The search concerns BN (P6_3/mmc): which strain along [0001] under uniaxial stress gives a minimum direct gap of 5.48 eV, within 0.01 eV? It is carried out with PBE0@PBE in GPAW. A separate rev-vdW-DF2 relaxation preceded these calculations. No settings other than -2.4, -1.6, -0.8 and 0 % are available for runs.

The first run is made at 0 %. Result: 5.52 eV. The result from the first run, made at one end of the settings, is too high. The search is thus confined to one side, and −1.6 % follows. The value obtained is 5.44 eV.

The last two runs, joined by a straight line, point to about −0.80 %. At −0.8 %, the nearest available, 5.48 eV is obtained. This result lies within the tolerance, so no further runs are needed. Total: three runs.